The aim is to find the pressure at which HgTe (zinc blende) has a volume per atom of 35.5 Å³ to within 0.1 Å³, using r2SCAN in GPAW. Calculations can only be run at the following settings: 0, 1, 2 and 4 GPa.

The first run, at 1 GPa, gives 34.7 Å³. The value so far is too low. Since pressure lowers the volume per atom, the next run uses 0 GPa, which gives 35.5 Å³. This is close enough to 35.5 Å³, and the search ends after two runs.